Screening crystals with the half-Heusler structure that contain antimony for a wanted longitudinal speed of sound

We look among 12 crystals with the half-Heusler structure that contain antimony for a longitudinal speed of sound of 3.809 km/s within 0.050 km/s, calculating one candidate after another with PET-OMAD-S in UPET 0.3.1. From earlier calculations, the candidates have the following mean nearest-neighbour distances.

| candidate | mean nearest-neighbour distance (Å) |
|---|---|
| MgNiSb | 2.60 |
| MgPtSb | 2.72 |
| LiZnSb | 2.73 |
| ZrIrSb | 2.73 |
| ZrRuSb | 2.71 |
| VFeSb | 2.48 |
| LuPtSb | 2.80 |
| LuPdSb | 2.79 |
| LuNiSb | 2.69 |
| YNiSb | 2.72 |
| TaFeSb | 2.55 |
| TiRhSb | 2.63 |

Among crystals with the half-Heusler structure that contain antimony, a larger mean nearest-neighbour distance has mostly gone with a lower longitudinal speed of sound in earlier results, and the choice follows this.

The first candidate is LuPtSb, with a longitudinal speed of sound of 3.706 km/s.

Too low. Next is LuPdSb, whose mean nearest-neighbour distance is smaller (2.79 Å). Result: 3.800 km/s.

This matches 3.809 km/s within the tolerance, so this crystal is the one looked for.